The question here is which thickness of a film with (010) faces sets the density of states near the Fermi level of NiPdGe (Amm2) to 0.333 states/eV per atom, within 0.006 states/eV per atom, and we answer it with PBE calculations in VASP. Calculations are possible at 5.5, 11.1, 16.6 and 22.2 Å and at no intermediate or further settings.

We start at 11.1 Å and obtain 0.400 states/eV per atom. Since the result is too high and one run does not fix the direction, a second run follows at 22.2 Å. It gives 0.336 states/eV per atom. The result meets the target within the tolerance, and the search stops after two runs.